Screening films that contain fluorine by electron affinity

Among 10 films that contain fluorine, I looked for one with an electron affinity of 3.9 eV, within 0.2 eV, calculating one at a time with PBE in VASP. The table below collects the band gap of the candidates from earlier calculations.

| candidate | crystal structure | film | band gap (eV) |
|---|---|---|---|
| CdF2(111) | fluorite | 12.7 Å | 3.01 |
| CsKF2(110) | P4/mmm | 8.8 Å | 4.38 |
| LiAgF2(110) | I-42d | 5.5 Å | 2.36 |
| Cd3Br4F2(100) | I4/mmm | 12.2 Å | 1.76 |
| K2SiF6(110) | Fm-3m | 11.7 Å | 6.70 |
| HfNF(001) | P-1 | 10.6 Å | 2.25 |
| CsBiF6(11-20) | R-3 | 8.2 Å | 3.03 |
| Mg2ClF3(100) | – | 9 Å, Cl at the surface | 3.35 |
| AgHF2(10-10) | R-3m | 6.7 Å | 0.97 |
| CaZnF4(001) | I4_1/a | 5.6 Å | 5.04 |

Earlier results for films that contain fluorine show that those with a larger band gap mostly have a smaller electron affinity, so I used that to guide the choice.

First up was K2SiF6(110), with a result of 1.6 eV.

Since the result was too low, I moved to a crystal with a smaller band gap, CsKF2(110) (4.38 eV), and got 0.8 eV.

That moved away from the target. So for CsKF2(110) the band gap alone doesn't decide it. To bring the value up, I chose Cd3Br4F2(100), with a smaller band gap of 1.76 eV, and it gave 5.2 eV.

The last two results, joined by a straight line, point to a band gap of about 2.53 eV. Among those left, LiAgF2(110) is closest with 2.36 eV. Its result was 3.9 eV.

This one fits, and the search ended after four runs.